The elastic constant C11 of crystals with the rock-salt structure: a targeted search

Which of 12 crystals with the rock-salt structure has an elastic constant C11 of 180.1 GPa, within 10.0 GPa? The candidates are calculated one by one with CHGNet 0.3.0 in the chgnet package. The mean nearest-neighbour distance of each candidate is known from earlier calculations and is listed below.

| candidate | mean nearest-neighbour distance (Å) |
|---|---|
| NbN | 2.23 |
| VN | 2.06 |
| HgO | 2.47 |
| ScN | 2.26 |
| MgO | 2.13 |
| HfC | 2.33 |
| LaBi | 3.31 |
| ScP | 2.67 |
| YBi | 3.17 |
| MgS | 2.61 |
| TaN | 2.21 |
| MoC | 2.19 |

Among crystals with the rock-salt structure, a larger mean nearest-neighbour distance has mostly gone with a lower elastic constant C11 in earlier results, and the search makes use of this.

The first crystal calculated is ScP, with the result 96.6 GPa.

As the value falls short of the target, the next candidate is chosen with a smaller mean nearest-neighbour distance. This is HfC (2.33 Å), which yields 373.4 GPa.

A straight line through the last two results puts the target at a mean nearest-neighbour distance of about 2.57 Å. MgS comes nearest among those left, at 2.61 Å. It gives 118.6 GPa.

A straight line through the last two results puts the target at a mean nearest-neighbour distance of about 2.54 Å. Of those left, HgO comes nearest (2.47 Å), and it gives 142.0 GPa.

The search ends here without a match. Taken together with the guiding rule, the results so far place the mean nearest-neighbour distance of the wanted crystal between 2.33 Å and 2.47 Å, yet none of the untried candidates falls in this interval. The closest result, obtained after four runs, was that of HgO, at 142.0 GPa.